At which biaxial strain in the (001) plane does the density of SrRuO3 (I4/mcm) come to 6.194 g/cm³, within 0.020 g/cm³? Calculations with MACE-MPA-0 in MACE answer this. Runs are available only at the following settings: -3, -1.5, 0, +1.5 and +3 %.

The first run, at 0 %, gives 6.264 g/cm³. The value so far is too high. Since stretching a crystal usually lowers its density, the next setting to try is +1.5 %, and it gives 6.185 g/cm³. This is close enough to 6.194 g/cm³, so no further runs are needed. To hit 6.194 g/cm³ exactly, interpolation between the runs gives a setting of about +1.33 %.